## In-plane stress of AlGaSbP (Pmm2) as a function of biaxial strain in the (010) plane

For AlGaSbP (Pmm2), the biaxial strain in the (010) plane is sought at which the in-plane stress equals -2.7 GPa, within 0.3 GPa. Calculations with PBEsol, carried out in the unnamed code, provide the answer. Only the settings -2, -1, +1 and +2 % are accessible to calculation.

Starting at -1 %, one obtains -1.4 GPa. The value obtained so far is too high. Since more stretching needs more tensile stress, the next run is made at -2 %, which gives -2.8 GPa.

This result agrees with the target of -2.7 GPa within the tolerance, and the search ends after two runs. If one interpolates between the runs, the setting for exactly -2.7 GPa is about -1.93 %.